Finding the strain along [0001] under uniaxial stress at which Co6WMo (P-6m2) reaches a given transverse strain

In this exercise we look for the strain along [0001] under uniaxial stress at which Co6WMo (P-6m2) has a transverse strain of -0.39 %, within 0.04 %. The calculations are done with PET-OMat-S in UPET 0.3.1. Only the settings -2, -1, +1 and +2 % are open to calculation, so the search proceeds over this list alone.

At +1 %, the starting point, the result is -0.21 %. At this stage the value is too high. It is known that a crystal that is stretched in one direction usually shrinks across it, and so the setting +2 % should bring the value closer to the target. The run gives -0.41 %. This meets the target: at +2 % the value is -0.41 %, after two runs in all.